Which pressure brings the minimum direct gap of Li2TaSbO6 (R3) to 3.06 eV? We accept results within 0.02 eV. Each run is done with SIESTA at the vdW-DF-cx level. Only the settings 0, 3, 6, 9 and 12 GPa are available for runs.

Starting point: 0 GPa. This gives 2.97 eV. The opening run used one end of the settings. Its value is below what we want. Only the settings on one side can help now. With 3 GPa, the result is 3.06 eV. The result falls within the tolerance. The search is done, with two runs in total.